Here the candidates are 10 crystals that contain titanium, and the target is a formation energy of -1.47 eV/atom within 0.09 eV/atom. We compute it with PBEsol in VASP for one crystal at a time. Earlier calculations give the mean nearest-neighbour distance of each candidate, as listed in the table below.

```
candidate             mean nearest-neighbour distance (Å)
HfTiCd2O6 (R3)                                     2.0193
Mg2TiO4 (P-3m1)                                    1.8863
Ti2FeO4 (spinel)                                   1.9686
CaTiPb2O6 (P4mm)                                   2.0653
Ti4Ag3Ir (P4/mmm)                                  2.7141
TiTaCr2C2 (P4mm)                                   1.9999
Ti2TaNbCu2Ru2 (Pmm2)                               2.6319
TiAl2Co3 (P-3m1)                                   2.4696
Hf2TiN3 (I4/mmm)                                   2.1671
TiPb3O6 (P4/mmm)                                   2.1440
```

Earlier results for crystals that contain titanium show that those with a larger mean nearest-neighbour distance mostly have a higher formation energy. We use this to decide which candidate to try next. Our first candidate, Hf2TiN3, gives -1.96 eV/atom. With the value too low, the next choice is Ti2TaNbCu2Ru2, which has a larger mean nearest-neighbour distance of 2.6319 Å and gives -0.23 eV/atom. The value exceeds the target, so TiAl2Co3, with a smaller mean nearest-neighbour distance of 2.4696 Å, comes next and gives -0.63 eV/atom. The search ends here without a match. From the results so far and the rule we used to guide the search, the crystal we want should have a mean nearest-neighbour distance between 2.1671 Å and 2.4696 Å, but none of the untried candidates falls in that range. The closest result was that of Hf2TiN3, at -1.96 eV/atom.